Searching tin-doped crystals for a given change in volume per atom

Search among 13 tin-doped crystals for a change in volume per atom of 2.264 %, within 0.100 %. Each change in volume per atom is calculated separately, with r2SCAN in VASP.

The table lists the distance to the site's neighbours of each candidate. The values come from earlier calculations.

\begin{tabular}{lrrr}
\hline
candidate & crystal structure & defect & mean distance to neighbours (Å) \\
\hline
Ti2SbP & P6\_3/mmc & Sn-doped, cell of 32 atoms & 2.840 \\
Co & fcc & Sn-doped, cell of 27 atoms & 2.592 \\
Al2GaIn2Sb5 & Imm2 & Sn-doped, cell of 30 atoms & 2.870 \\
NaLiGeTeO6 & R3 & Sn-doped, cell of 40 atoms & 2.063 \\
AlInAsP & P3m1 & Sn-doped, cell of 36 atoms & 2.662 \\
Pt2Si & I4/mmm & Sn-doped, cell of 24 atoms & 2.768 \\
ZnO & zinc blende & Sn-doped, cell of 32 atoms & 2.177 \\
AlGa2InO6 & R3 & Sn-doped, cell of 40 atoms & 2.133 \\
Al4SbAs3 & P-43m & Sn-doped, cell of 32 atoms & 2.593 \\
Al2SbAs & P-4m2 & Sn-doped, cell of 32 atoms & 2.775 \\
Zn2SiGeP4 & I-4 & Sn-doped, cell of 32 atoms & 2.474 \\
ZnSe & wurtzite & Sn-doped, cell of 36 atoms & 2.621 \\
GaIn2BiP2 & P3m1 & Sn-doped, cell of 24 atoms & 2.650 \\
\hline
\end{tabular}

The choice rests on earlier results for tin-doped crystals. In these, the change in volume per atom mostly falls as the distance to the site's neighbours rises.

The search begins with Sn-doped Al2SbAs, whose change in volume per atom is 1.772 %. The value falls short. The choice moves to a smaller distance to the site's neighbours: Sn-doped AlInAsP, at 2.662 Å. It gives 1.535 %. With Sn-doped AlInAsP the result got worse, not better. So the distance to the site's neighbours is not the whole story. The search continues. Since the result is too low, the next candidate has a smaller distance to the site's neighbours. This is Sn-doped Zn2SiGeP4, with 2.474 Å. Its result: 2.312 %. This crystal matches the target 2.264 %. The search stops after three runs.